We search for the pressure that sets the lattice parameter c of NiCuAgSn (R3m) to 21.8013 Å within 0.0500 Å. Each run uses PBEsol in the unnamed code. Calculations are available only at 0, 5, 10 and 20 GPa.

Our first run uses 20 GPa and returns 20.8370 Å. The result to date is too low. The next step follows from the fact that pressure usually shortens the lattice parameters. Setting 10 GPa gives 21.2256 Å. The last two runs define a straight line. This line meets the target at about -4.8 GPa. We use 0 GPa, the nearest available setting, and obtain 21.8060 Å. The target, 21.8013 Å, is thus met within the tolerance. In total the search took three runs.